# The shear strain between [110] and [001] required for a target mean nearest-neighbour distance of Ti2TaAl12Mo (P4/mmm)

At which shear strain between [110] and [001] does the mean nearest-neighbour distance of Ti2TaAl12Mo (P4/mmm) reach 2.685 Å, within 0.001 Å? PBEsol calculations in GPAW answer this. Calculations are available only at the following settings: 0, +1.5, +3 and +4.5 %.

The search begins at 0 %, with a result of 2.691 Å. A value that is too high at an extreme setting leaves one direction open. The search moves to +1.5 %, which gives 2.688 Å. The last two runs, joined by a straight line, meet the target at about +3.0 %. The run at +3 %, the nearest available, gives 2.685 Å. With this value inside the tolerance, the search is complete after three runs.

The runs appear in the table below in the order in which they were carried out.

| strain (%) | mean nearest-neighbour distance (Å) |
|---|---|
| 0 | 2.691 |
| 1.5 | 2.688 |
| 3 | 2.685 |